Here the task is to tune the pressure until the effective electron mass of SiH9C3Cl (P2_1/m) is 1.05 mₑ, within 0.01 mₑ. The runs are done with r2SCAN+D3(BJ)-ATM in the unnamed plane-wave code. The available runs cover 0, 2, 4 and 8 GPa, and no other settings.

We start at 0 GPa and get 0.54 mₑ. Our first run sat at the end of the range of settings, and its value came out too low. Only settings on one side remain, so we try 2 GPa next, which gives 1.05 mₑ. The run at 2 GPa gives 1.05 mₑ and so meets the target. We needed two runs to get here.